This section seeks the share of Ga replaced by Si that brings the lattice parameter c of Ga2PN (P3m1) to 5.852 Å within 0.004 Å, using a series of WC calculations in SIESTA. The set of settings at which calculations were possible is limited to 0, 5.56, 12.5 and 25 %.

The first calculation, at 0 %, gives 5.882 Å. A value that is too high at an extreme setting leaves only one direction open. Accordingly, 12.5 % was examined next, and it gave 5.841 Å. The results at 0 % and 12.5 % lie on either side of the target, so the next run is placed between them, at 5.56 %. It gives 5.850 Å. The target is thus reached within the tolerance, and the search ends here.

For reference, the table below lists every run discussed so far, arranged in the order of execution.

```
share replaced (%)  c (Å)
0                   5.882
12.5                5.841
5.56                5.850
```